**Tuning the lattice parameter c of Cs2CdSeSO6 (R3m) by pressure**

At which pressure does the lattice parameter c of Cs2CdSeSO6 (R3m) come to 20.12 Å? The tolerance is 0.09 Å. Runs are done with CHGNet 0.3.0 in the chgnet package. The available settings are 0, 1.5, 3 and 4.5 GPa. No others can be run.

First setting 0 GPa. The value comes out as 21.04 Å. The result is too high. From physics, pressure usually shortens the lattice parameters. That points to 1.5 GPa as the next setting. 1.5 GPa gives 20.30 Å.

The change was in the right direction. A further step to 3 GPa gives 19.84 Å. The target 20.12 Å lies between the results for 1.5 GPa and 3 GPa. These two are neighbours among the available settings. Both results are outside the tolerance. The closest is 1.5 GPa, at 20.30 Å. Linear interpolation puts the target at about 2.1 GPa.